At which biaxial strain in the (001) plane the density of NiSiGe (half-Heusler) comes to 6.40 g/cm³, within 0.01 g/cm³, is settled here by calculations with PET-MAD-S 1.6 in UPET. Within this work, runs are possible at -2, -1, 0, +1 and +2 % and at no other settings.

A first run is made at 0 % and gives 6.28 g/cm³. It is known that stretching a crystal usually lowers its density. With the present value too low, the next run therefore uses -2 %, which yields 6.40 g/cm³. Since this result is close enough to the target of 6.40 g/cm³, the search ends.